## Strain along [0001] under uniaxial stress and the mean nearest-neighbour distance of HfTi3N4 (R-3m)

Calculations with PBEsol in VASP 6.6.1 are used to find the strain along [0001] under uniaxial stress at which HfTi3N4 (R-3m) attains a mean nearest-neighbour distance of 2.1333 Å, to within 0.0005 Å. Runs can be carried out at -1, 0, +1 and +2 %, and at no other setting.

A first calculation at -1 % yields 2.1302 Å. Physical reasoning fixes the next step. The present value is too low, and stretching a crystal usually moves its atoms apart, so the search continues with 0 %, giving 2.1332 Å. With the result inside the tolerance, the search is complete after two runs.